The aim is to find which of 11 crystals of space group Imm2 has a net spin moment per atom of 0.548 μB, to within 0.040 μB. The net spin moment per atom is calculated for one candidate at a time with PBEsol in VASP 6.6.1.

Previously calculated values of the mean nearest-neighbour distance are as follows for each candidate.

```
candidate     mean nearest-neighbour distance (Å)
CoNiCu2                                      2.46
Mg2Co3O5                                     1.93
BaSrCrO3                                     2.17
Mg2Cu3O5                                     1.95
Fe2CoNi                                      2.43
LaSmNi2Rh2                                   2.71
HfIn2Cu2SnO8                                 2.04
CoCuAg                                       2.56
HfTi2NbO8                                    1.98
HfGa2Cu2SnO8                                 2.00
SrEuSi3Ge                                    2.60
```

Candidates are picked using a trend seen in earlier results for crystals of space group Imm2, where a larger mean nearest-neighbour distance mostly goes with a larger net spin moment per atom.

First, CoNiCu2 is calculated: 0.486 μB.

As the result is too low, the search moves to a larger mean nearest-neighbour distance, choosing SrEuSi3Ge (2.60 Å). This gives 1.133 μB.

This is too high, so a crystal with a smaller mean nearest-neighbour distance is tried next: CoCuAg, whose mean nearest-neighbour distance is 2.56 Å. It gives 0.529 μB.

That matches the target of 0.548 μB, and the search stops after three runs.